At which share of N replaced by P does the density of GaN (zinc blende) come to 4.234 g/cm³, within 0.070 g/cm³? I tried to answer this with PET-OMat-S calculations in UPET. The settings available to me were limited to 0, 25, 50, 75 and 100 %.

My first run, at 50 %, gives 4.795 g/cm³. The result is too high, and I do not yet know which way to turn. At 25 %, I get 5.281 g/cm³. By a straight line through the last two points, the target should lie around 79 %. At 75 %, the nearest setting, the result is 4.374 g/cm³. The direction was right, the distance too short. At 100 %, further on, I get 4.006 g/cm³. Here the search comes up empty. The results for 75 % and 100 %, two neighbouring settings, lie on either side of the target of 4.234 g/cm³, but both fall outside the tolerance. 75 % is the closer, giving 4.374 g/cm³, and a straight line between the two reaches the target near 85 %.